Which of these 11 crystals that contain boron has a formation energy of -0.26 eV/atom, within 0.04 eV/atom? We find out by running PBEsol+D3(BJ) in GPAW 26.7.0 on one candidate at a time. From earlier calculations we already have the mean nearest-neighbour distance of each candidate, and we put them in a table.

```json
[
  {"candidate": "AlGa2B3P3N3 (P-62m)", "mean nearest-neighbour distance (Å)": 1.83},
  {"candidate": "GaBSbP (P3m1)", "mean nearest-neighbour distance (Å)": 2.14},
  {"candidate": "BP (wurtzite)", "mean nearest-neighbour distance (Å)": 1.94},
  {"candidate": "AlGa2B3As3N3 (P-62m)", "mean nearest-neighbour distance (Å)": 1.88},
  {"candidate": "BP (NiAs type)", "mean nearest-neighbour distance (Å)": 2.14},
  {"candidate": "Al2GaB3As3N3 (P-62m)", "mean nearest-neighbour distance (Å)": 1.88},
  {"candidate": "GaBP2 (P3m1)", "mean nearest-neighbour distance (Å)": 2.07},
  {"candidate": "Al2GaB3P3N3 (P-62m)", "mean nearest-neighbour distance (Å)": 1.83},
  {"candidate": "BP (zinc blende)", "mean nearest-neighbour distance (Å)": 1.95},
  {"candidate": "BP (rock salt)", "mean nearest-neighbour distance (Å)": 2.13},
  {"candidate": "B6P (R-3m)", "mean nearest-neighbour distance (Å)": 1.75}
]
```

Earlier results for crystals that contain boron show that those with a larger mean nearest-neighbour distance mostly have a higher formation energy. We use that to pick which candidate to try.

We try Al2GaB3As3N3 first and find -0.03 eV/atom. Too high. We move to a smaller mean nearest-neighbour distance and take B6P, whose mean nearest-neighbour distance is 1.75 Å. It gives -0.29 eV/atom. This crystal meets -0.26 eV/atom, and we need to look no further.